We want the biaxial strain in the (001) plane at which TlI (rock salt) has a minimum direct gap of 2.766 eV, to within 0.005 eV. The runs below use HSE06@PBE in GPAW 26.7.0. The structures used here were first relaxed with PBE. The tabulated values were then calculated on those fixed structures. Only the settings -0.5, 0, +0.5 and +1 % can be used here, so any value in between has to be judged from these runs.

Starting at 0 %, we obtain 2.722 eV. That is too low, and a single run does not tell us which way to move. A second run at -0.5 % gives 2.692 eV. The last two runs suggest, by a straight line, a setting of about +0.73 %. At +0.5 %, the closest available, the result is 2.751 eV. Right direction, not far enough. At +1 %, further along, we get 2.777 eV. The search ends without a match. Settings +0.5 % and +1 % are adjacent and bracket the target of 2.766 eV, yet both miss the tolerance. Of the two, +1 % comes closest with 2.777 eV. Interpolating linearly between them puts the target at roughly +0.79 %.